Which of the 10 aluminium vacancies in crystals that contain aluminium has a defect formation energy within 0.20 eV of 4.15 eV? I calculated the candidates in turn with r2SCAN, using VASP. Earlier calculations provide the outward shift of the neighbours for every candidate, as shown in the following table.

| candidate | crystal structure | defect | mean outward shift of neighbours (Å) |
|---|---|---|---|
| Zr3Ta3Al2C4 | P-3m1 | Al vacancy, cell of 35 atoms | -0.007 |
| AlIr3 | Cu3Au type | Al vacancy, cell of 31 atoms | -0.035 |
| AlIn2N3 | P3m1 | Al vacancy (site 1 of 2), cell of 35 atoms | 0.560 |
| Ti3Al | P6_3/mmc | Al vacancy, cell of 23 atoms | 0.022 |
| Al2Ga6AsP7 | P3m1 | Al vacancy (next to 4 P), cell of 47 atoms | -0.106 |
| HfAl | P4/mmm | Al vacancy, cell of 31 atoms | 0.005 |
| ZnAl2S4 | spinel | Al vacancy, cell of 27 atoms | 0.099 |
| ScAlN2 | P4/mmm | Al vacancy, cell of 31 atoms | 0.227 |
| Al4Ga2PN5 | P3m1 | Al vacancy (site 3 of 4), cell of 35 atoms | 0.394 |
| Al7Sb6As | R3m | Al vacancy (site 2 of 7), cell of 41 atoms | 0.076 |

For aluminium vacancies in crystals that contain aluminium, previous results indicate that the outward shift of the neighbours and the defect formation energy tend to rise together: where the outward shift of the neighbours is larger, the defect formation energy is mostly higher as well. This informs the order of candidates.

For the first candidate, the Al vacancy in HfAl, the defect formation energy comes out as 2.76 eV. That is too low, so the next candidate should have a larger outward shift of the neighbours: the Al vacancy in ZnAl2S4, at 0.099 Å. It gave 6.94 eV. A linear estimate from the last two results points to an outward shift of the neighbours near 0.036 Å. The closest remaining candidate is the Al vacancy in Ti3Al, at 0.022 Å, which gives 4.18 eV. That matches the target of 4.15 eV, so this crystal is the one looked for.